Biaxial strain in the (100) plane needed for a chosen volume per atom in Si5GeN8 (I-4)

This entry tracks a search for the biaxial strain in the (100) plane that brings the volume per atom of Si5GeN8 (I-4) to 10.236 Å³, within 0.020 Å³, using PBEsol calculations in GPAW 26.7.0. Calculations are available only at the following settings: 0, +1.5, +3 and +4.5 %.

A first calculation at +4.5 % yields 10.379 Å³. The value so far is too high. Since stretching a crystal usually gives it more volume, the next setting to try is +1.5 %, which gives 10.102 Å³. From the last two runs, a linear estimate places the target at about +3.0 %. At +3 %, the closest available setting, the result is 10.238 Å³. That is close enough to the target of 10.236 Å³, and the search ends.

All runs mentioned so far are collected in the following table, in the order they were carried out.

```
strain (%)	volume per atom (Å³)
4.5	10.379
1.5	10.102
3	10.238
```